Tuning the strain normal to the plane of Mo2TeSeS2 (P3m1) through the biaxial strain in the (0001) plane

I ask at which biaxial strain in the (0001) plane the strain normal to the plane of Mo2TeSeS2 (P3m1) reaches 0.59 %, within 0.10 %, and answer this with PBE+D3(BJ) calculations in VASP. Calculations were feasible at -3, -1.5, +1.5 and +3 % and at no other setting.

At +1.5 %, the first calculation yields -0.57 %. At this point my result was too low. It is known that a crystal that is stretched in a plane usually gets thinner across it, so the next setting I chose was -3 %, and it yielded 1.19 %. Drawing a straight line through the two most recent results, I place the target at about -1.5 %. The calculation at -1.5 %, the closest setting available, yields 0.58 %. This is close enough to 0.59 % to meet the tolerance, and I stopped there.